# Searching crystals of space group R-3m for a target mean nearest-neighbour distance

The search asks which of 9 crystals of space group R-3m has a mean nearest-neighbour distance of 2.5869 Å, within 0.0200 Å. The mean nearest-neighbour distance is calculated with PBE+D3(BJ) in GPAW, one candidate at a time.

The following table lists the candidates together with their mean atomic masses, which were available beforehand.

| candidate | mean atomic mass (u) |
|---|---|
| MgI2 | 92.7 |
| NiO2 | 30.2 |
| Bi3SbS6 | 94.1 |
| Rb2Sn2O3 | 65.2 |
| NbS2 | 52.3 |
| TaS2 | 81.7 |
| K2Sn2O3 | 51.9 |
| SnTe | 123.2 |
| Ca2N | 31.4 |

In earlier results for crystals of space group R-3m, a larger mean nearest-neighbour distance mostly appears together with a higher mean atomic mass, and the search used this relation to decide which candidates to calculate.

The first candidate is MgI2, which gives 2.9122 Å. To bring the value down, the search turns to Rb2Sn2O3, which has a lower mean atomic mass of 65.2 u. Its result is 2.3513 Å. A straight line through the last two results puts the target at a mean atomic mass of about 76.8 u. Of the candidates left, TaS2 comes closest, with 81.7 u, and gives 2.4673 Å. For this search, the expected mean atomic mass lay between 81.7 u and 92.7 u, as indicated by the results so far and by the rule used to choose candidates. Since no untried candidate has a mean atomic mass in that window, the search was ended there. The closest value came from TaS2, at 2.4673 Å.